Tuning the mean nearest-neighbour distance of Zr3Hf2S10 (single layer) by biaxial strain in its plane

Calculations with PBE, run in GPAW, were set up to find the biaxial strain in its plane at which the mean nearest-neighbour distance of Zr3Hf2S10 (single layer) reached 2.561 Å, give or take 0.002 Å. Only a fixed set of settings was available for the simulations: -2.4, -1.2, 0, +1.2 and +2.4 %.

Starting at -2.4 %, the calculation returned 2.544 Å. With the current value too low, the search drew on a basic fact: stretching a crystal usually moves its atoms apart. Following it, the next run was made at -1.2 % and gave 2.553 Å. Drawing a straight line through the two latest results suggested about -0.1 %. The nearest setting, 0 %, gave 2.562 Å. The value was within the tolerance of the target, which ended the search after three runs.